The task: find the biaxial strain in the (001) plane at which Zn2SiO4 (I-42d) has a density of 4.557 g/cm³, to within 0.007 g/cm³. We compute with SevenNet-0 in SevenNet 0.13.0. Only -3, -2, -1 and 0 % are available as settings for the runs.

At −2 %, the first calculation yields 4.534 g/cm³. We know that stretching a crystal usually lowers its density. With the current value too low, this points to −3 %, which yields 4.569 g/cm³. The search ends without a match. Settings −3 % and −2 % lie next to each other and enclose the target 4.557 g/cm³, yet both miss the tolerance. We report −3 % as the closest, at 4.569 g/cm³, and estimate by linear interpolation that the target corresponds to about −2.7 %.